The task is to find which of 12 zinc-doped crystals has a change in volume per atom of 1.3 %, within 0.2 %. For this, the change in volume per atom of one candidate after another is calculated with r2SCAN, using VASP. From earlier calculations, the distance to the site's neighbours is already available for every candidate. These values are shown below.

```
candidate     crystal structure                      defect  mean distance to neighbours (Å)
Al2In3Sb3As2                R3m  Zn-doped, cell of 30 atoms                           2.6205
Al2InN3                  Cmc2_1  Zn-doped, cell of 24 atoms                           2.0176
CoSi2                  fluorite  Zn-doped, cell of 24 atoms                           2.4463
GaW3                      Pm-3n  Zn-doped, cell of 32 atoms                           2.7720
Cd3HgS4                   P-43m  Zn-doped, cell of 32 atoms                           2.3602
Cd2HgTe3                     Pm  Zn-doped, cell of 24 atoms                           2.6875
Cs3P2Cl9                  P-3m1  Zn-doped, cell of 28 atoms                           2.1805
AlGaB4N6                     Pm  Zn-doped, cell of 24 atoms                           1.9018
Pd2Si                     P-62m  Zn-doped, cell of 27 atoms                           2.5453
B4AsN3                     Pmm2  Zn-doped, cell of 32 atoms                           1.9117
Al3InSb3As                  R3m  Zn-doped, cell of 32 atoms                           2.6079
Cu3Sn                  P6_3/mmc  Zn-doped, cell of 24 atoms                           2.6366
```

For zinc-doped crystals, the distance to the site's neighbours and the change in volume per atom have mostly moved in opposite directions in earlier results: a larger distance to the site's neighbours went with a smaller change in volume per atom. The next candidate is chosen on this basis.

First, Zn-doped GaW3 is calculated, and a value of -0.1 % is found. The result lies below the target. For this reason Zn-doped Al3InSb3As is taken next, as its distance to the site's neighbours is smaller (2.6079 Å). A value of -1.8 % is obtained. With Zn-doped Al3InSb3As, the search has moved away from the target, contrary to the rule of thumb. Distance to the site's neighbours is thus only a rough guide, and further candidates are tried. A smaller distance to the site's neighbours should bring the value up, so Zn-doped Cs3P2Cl9 is chosen, with 2.1805 Å. Its result is 0.0 %. A smaller distance to the site's neighbours should bring the value up, so Zn-doped Al2InN3 is chosen, with 2.0176 Å. Its result is 1.3 %. The target, 1.3 %, is met within the tolerance, so the search ends with this crystal after four runs.